The in-plane stress of BiS2 (C2/m) should come to 1.1 GPa, within 0.2 GPa. I searched for the biaxial strain in the (001) plane that does this, using PBE+D3(BJ) in VASP. Keep in mind that the settings are limited to -2, -1, +1 and +2 %.

First I tried +2 %. The result was 2.3 GPa.

We are too high at this point. It is known that more stretching needs more tensile stress. That points to +1 %, which gives 1.2 GPa. This lies within the tolerance of the target. The search took two runs.